Calculations with PBE in VASP are used to find the biaxial strain in the (001) plane that brings the volume per atom of Y2GeO5 (C2/c) to 14.644 Å³, within 0.020 Å³. Calculations can be done at -1.6, -0.8, 0, +0.8 and +1.6 % and at no other setting.

Starting at 0 %, the result is 14.576 Å³.

It is known that stretching a crystal usually gives it more volume. With the current value too low, the search continues at +0.8 %, which yields 14.685 Å³. No available setting meets the target. The target of 14.644 Å³ falls between the results of the neighbours 0 % and +0.8 %, neither of which is close enough, and the nearer one is +0.8 % at 14.685 Å³. Linear interpolation places the target at about +0.50 %.